Runs with PBEsol in VASP 6.6.1 were carried out on WO3 (P6/mmm) to find the biaxial strain in the (0001) plane that gives a mean nearest-neighbour distance of 1.9148 Å, within 0.0005 Å. Runs are possible at 0, +0.5, +1 and +1.5 % and at no other settings.

A first run was made at 0 %, giving 1.9055 Å.

With the value so far being too low, the search is moved towards +0.5 %, because stretching a crystal usually moves its atoms apart. This run gives 1.9086 Å.

According to a straight line through the last two points, the target lies at about +1.50 %. A run at the nearest setting, +1.5 %, yielded 1.9150 Å.

This agrees with the target of 1.9148 Å within the tolerance. The search is therefore completed, after three runs.